Using PBEsol in VASP, we calculate the transverse speed of sound of 10 crystals of three elements one after the other until one of them comes within 0.10 km/s of 2.90 km/s. The table below gives the mean nearest-neighbour distance for each candidate, taken from earlier calculations.

<table>
<tr><th>candidate</th><th>structure</th><th>mean nearest-neighbour distance (Å)</th></tr>
<tr><td>La2PSe</td><td>P4/mmm</td><td>2.9929</td></tr>
<tr><td>Sc3InN</td><td>Pm-3m</td><td>2.3930</td></tr>
<tr><td>TlSbTe2</td><td>R-3m</td><td>3.1332</td></tr>
<tr><td>Zr3C2N</td><td>I4/mmm</td><td>2.3088</td></tr>
<tr><td>ZrV2B6</td><td>R-3m</td><td>1.9461</td></tr>
<tr><td>Ca4Se3S</td><td>Pm-3m</td><td>2.9100</td></tr>
<tr><td>KYO2</td><td>R-3m</td><td>2.4111</td></tr>
<tr><td>TaAl2B6</td><td>R-3m</td><td>1.9492</td></tr>
<tr><td>Sb4Te3Se3</td><td>C2/m</td><td>2.8855</td></tr>
<tr><td>Ta2NbC3</td><td>P-3m1</td><td>2.2167</td></tr>
</table>

In crystals of three elements, as earlier results show, the transverse speed of sound mostly decreases as the mean nearest-neighbour distance becomes larger. This served as our guide in the search.

First we calculate Ta2NbC3 and obtain 4.24 km/s. Since the value is too high, the next choice is Sc3InN, with a larger mean nearest-neighbour distance of 2.3930 Å. Its result is 4.19 km/s. To bring the value down, we take Sb4Te3Se3, which has a larger mean nearest-neighbour distance (2.8855 Å). This gives 1.84 km/s. Too low, so we move to a smaller mean nearest-neighbour distance. The candidate KYO2 has 2.4111 Å and gives 3.58 km/s. After four runs, the search ends without a match. The results so far and the rule that guided the search both point to a wanted crystal with a mean nearest-neighbour distance between 2.4111 Å and 2.8855 Å, but none of the candidates not yet tried falls in that range. The closest result was that of KYO2, at 3.58 km/s.